For SrCuSb (P6_3/mmc), the strain along [0001] under uniaxial stress that gives a density of 5.46 g/cm³, within 0.01 g/cm³, is sought here with revPBE in SIESTA 5.4.2. The accessible settings are limited to -2, -1, 0, +1 and +2 %, and no intermediate values can be run.

Starting at 0 %, the result is 5.50 g/cm³.

It is known that stretching a crystal usually lowers its density. With the current value too high, the search moves to +1 %, and the run returns 5.46 g/cm³. The search is complete, since this value is within the tolerance.